To find the thickness of a film with (10-10) faces at which V2C (CdI2 type) has a density of states near the Fermi level of 0.833 states/eV per atom (within 0.030 states/eV per atom), calculations were run with PBEsol using ABINIT. Calculations exist at 5, 7.5, 9.9 and 12.4 Å. Settings in between were not run.

Starting at 7.5 Å, the calculation gives 1.028 states/eV per atom. The result lies above the target. To learn which way to go, a second run is made at 5 Å, giving 1.309 states/eV per atom. That moved away from the target. The search therefore turns to 12.4 Å, on the other side, which gives 0.778 states/eV per atom. The results at 7.5 Å and 12.4 Å enclose the target. The run at 9.9 Å, between them, gives 0.850 states/eV per atom. Since this falls within the tolerance, the search is complete.